Selecting among crystals of space group R-3 by density

The search looks among 15 crystals of space group R-3 for one with a density of 5.12 g/cm³, within 0.10 g/cm³. Candidates are calculated one by one with PET-OMat-S+D3(BJ) in UPET.

The table lists the known mean atomic mass of every candidate.

```
candidate  mean atomic mass (u)
Li8GeO6                   14.94
GeSbTe3                  115.44
Li2NbBiO6                 41.18
AlGaO3                    28.94
LaI3                     129.90
Al6MoO12                  23.68
Na2SnTeO6                 38.83
MgTiO3                    24.03
Li8PbO6                   23.91
ScCu3Se3                  67.50
LuScB2S6                  43.39
In6WO12                   56.04
Se                        78.97
Ti3SiO8                   24.97
Li8SnO6                   18.01
```

Earlier data on crystals of space group R-3 show that the density is mostly higher where the mean atomic mass is higher. This holds for crystals of space group R-3 and directs the search.

1. A first calculation for Li8PbO6 yields 4.39 g/cm³.
2. This is too low, so a crystal with a higher mean atomic mass is next: LuScB2S6, at 43.39 u. It gives 3.68 g/cm³.
3. LuScB2S6 goes against the rule of thumb and moves away from the target. Other factors than the mean atomic mass play a part, and the search goes on. With the value too low, the next candidate is Se, with a higher mean atomic mass (78.97 u). It yields 5.06 g/cm³.

The crystal matches the target of 5.12 g/cm³. The search ends after three runs.